### Crystals of three elements screened by longitudinal speed of sound

Which of 12 crystals of three elements has a longitudinal speed of sound of 7.424 km/s, within 0.200 km/s? We calculate the longitudinal speed of sound with MACE-MPA-0 in MACE 0.3.16, one candidate at a time. We already have the mean atomic mass for each crystal, as follows.

```json
[
  {"candidate": "RbBiSe2 (R-3m)", "mean atomic mass (u)": 113.1},
  {"candidate": "GeSn3O8 (P2/m)", "mean atomic mass (u)": 46.4},
  {"candidate": "VMnC2 (P-6m2)", "mean atomic mass (u)": 32.5},
  {"candidate": "Zr3V2N5 (Immm)", "mean atomic mass (u)": 44.6},
  {"candidate": "La3Sb2S (P-3m1)", "mean atomic mass (u)": 115.4},
  {"candidate": "In2Ni3Cu (P-6m2)", "mean atomic mass (u)": 78.2},
  {"candidate": "Al4SbP3 (Amm2)", "mean atomic mass (u)": 40.3},
  {"candidate": "ZnSiO3 (R32)", "mean atomic mass (u)": 28.3},
  {"candidate": "Nb2CuSi2 (Immm)", "mean atomic mass (u)": 61.1},
  {"candidate": "TaSeO (Cmmm)", "mean atomic mass (u)": 92.0},
  {"candidate": "LaY3Cl12 (P-6)", "mean atomic mass (u)": 51.9},
  {"candidate": "HfWC2 (P4/mmm)", "mean atomic mass (u)": 96.6}
]
```

For crystals of three elements, earlier results suggest that the longitudinal speed of sound is mostly lower where the mean atomic mass is higher. We use this as a guide.

The search begins with La3Sb2S, for which the longitudinal speed of sound is 3.996 km/s.

Because the last result is too low, the next choice is LaY3Cl12, a crystal with a lower mean atomic mass (51.9 u). It gives 3.466 km/s.

With LaY3Cl12, the result moved the wrong way. The rule of thumb is only a rough guide, and the mean atomic mass is not all that matters. We carry on. Because the last result is too low, the next choice is ZnSiO3, a crystal with a lower mean atomic mass (28.3 u). It gives 7.762 km/s.

A linear estimate from the last two results places the target near a mean atomic mass of 30.2 u. The nearest remaining candidate is VMnC2 (32.5 u), which yields 8.151 km/s.

The result for VMnC2 moved away from the target, against the rule of thumb, so the mean atomic mass is not the only factor. We continue the search. Because the last result is too high, the next choice is Zr3V2N5, a crystal with a higher mean atomic mass (44.6 u). It gives 7.420 km/s.

This crystal meets the target within the tolerance, and no further candidates need to be checked.